At which biaxial strain in the (0001) plane does the mean nearest-neighbour distance of Ru3SiGe4 (P3m1) reach 2.441 Å, within 0.001 Å? Runs with PET-OMat-S in UPET 0.3.1 answer this. Only the settings -2.25, -1.5, -0.75 and 0 % are available for calculation, and no values in between can be run.

The search begins at 0 %, with a result of 2.448 Å. It is known that stretching a crystal usually moves its atoms apart. Because the current value is too high, the next run used -1.5 % and obtained 2.435 Å. By a straight line through the last two runs, the target lies at about -0.81 %. Taking the nearest setting, -0.75 %, the result is 2.441 Å. This is within the tolerance. The search is complete after three runs.

Each run mentioned above appears in the table below, listed in the order it was made.

```
strain (%)  mean nearest-neighbour distance (Å)
0                                         2.448
-1.5                                      2.435
-0.75                                     2.441
```